Adjusting share of Cu replaced by Pt to reach a target volume per atom for CaCu5 (P6/mmm)

Question: at which share of Cu replaced by Pt does the volume per atom of CaCu5 (P6/mmm) reach 18.3 Å³, within 0.2 Å³? Answered with r2SCAN calculations in GPAW 26.7.0. Only the settings 0, 20, 60, 80 and 100 % are open for runs.

First run at 0 %: 14.9 Å³. With the first run at one end of the range and its value too low, there is only one direction left to search. 60 % comes next and yields 16.8 Å³. Still short of the target. Going further, to 80 %, gives 17.5 Å³. The last step moved toward the target but fell short, so 100 % is next. It gives 18.2 Å³. That is near enough to 18.3 Å³, so the search ends after four runs.

Runs, in the order made:

\begin{tabular}{lr}
\hline
share replaced (\%) & volume per atom (Å³) \\
\hline
0 & 14.9 \\
60 & 16.8 \\
80 & 17.5 \\
100 & 18.2 \\
\hline
\end{tabular}